Target: a Young's modulus of 84 GPa, within 10 GPa, from a pool of 11 crystals of three elements. Each run covers one candidate, using PBEsol in the unnamed plane-wave code.

Below, each candidate is listed with its mean nearest-neighbour distance from earlier calculations.

| candidate | mean nearest-neighbour distance (Å) |
|---|---|
| NiPtGe (Pmmn) | 2.3666 |
| LiAgGe (P6_3/mmc) | 2.6660 |
| Nb4C3N (Fmm2) | 2.2371 |
| BaNbS3 (P6_3/mmc) | 2.6577 |
| LiInTe2 (Imma) | 2.9195 |
| CuAgSn2 (P-3m1) | 2.6693 |
| InCuAg2 (I-4m2) | 2.8409 |
| Ge4TeSe3 (R3m) | 2.6742 |
| TiAl4Mo (Amm2) | 2.6601 |
| Mo2Si3Ge (P4mm) | 2.5941 |
| YGaN2 (P4/mmm) | 2.3047 |

For crystals of three elements, earlier results mostly pair a larger mean nearest-neighbour distance with a lower Young's modulus. Candidates are picked with this in mind.

First up is NiPtGe: 146 GPa.

With the result too high, we turn to Mo2Si3Ge, which has a larger mean nearest-neighbour distance (2.5941 Å). Result: 414 GPa.

Contrary to the rule of thumb, Mo2Si3Ge moved further from the target. Mean nearest-neighbour distance alone does not decide the outcome, and we carry on. With the result too high, we turn to LiInTe2, which has a larger mean nearest-neighbour distance (2.9195 Å). Result: 41 GPa.

The linear estimate from the last two results is a mean nearest-neighbour distance of about 2.8820 Å. InCuAg2, with 2.8409 Å, is nearest among those left and gives 70 GPa.

Since the result falls short, the next pick has a smaller mean nearest-neighbour distance: Ge4TeSe3 at 2.6742 Å, yielding 76 GPa.

That matches the target of 84 GPa, and the search among crystals stops here.